### Locating a given density of states near the Fermi level among crystals of space group Fm-3m

Among 14 crystals of space group Fm-3m, a crystal with a density of states near the Fermi level of 1.657 states/eV per atom, to within 0.050 states/eV per atom, was sought. Candidates were calculated one after another with PBE, using Quantum ESPRESSO 7.5. Earlier calculations had already provided the mean nearest-neighbour distance for each candidate, as shown below.

```
candidate  mean nearest-neighbour distance (Å)
Sr2ZrFeO6                                2.093
Ni3Au                                    2.550
Rb2WBr6                                  2.823
Sr2CuWO6                                 2.123
Sr2NbAuO6                                2.181
RbKCu2F6                                 2.225
Sr2CuWSe6                                2.709
Rb2CrHgF6                                2.265
LaSc3                                    3.294
La2MnCoO6                                2.078
Cs2AuPtF6                                2.349
Cd3WS6                                   2.596
Sr2CuWS6                                 2.577
Cs2MnTlF6                                2.310
```

In earlier results for crystals of space group Fm-3m, crystals whose mean nearest-neighbour distance was larger mostly also had a higher density of states near the Fermi level. Candidates were chosen with this in mind.

Starting with Ni3Au, the calculation gave 1.455 states/eV per atom. To raise the result, a candidate with a larger mean nearest-neighbour distance was selected, namely Sr2CuWSe6 (2.709 Å). It gave 0.631 states/eV per atom. The value for Sr2CuWSe6 departed from the target rather than approaching it, indicating that factors other than the mean nearest-neighbour distance were involved. Being too low, the result led to the choice of LaSc3, a crystal with a larger mean nearest-neighbour distance of 3.294 Å, which yielded 1.640 states/eV per atom. This crystal satisfied the requirement of 1.657 states/eV per atom, and the search closed after three runs.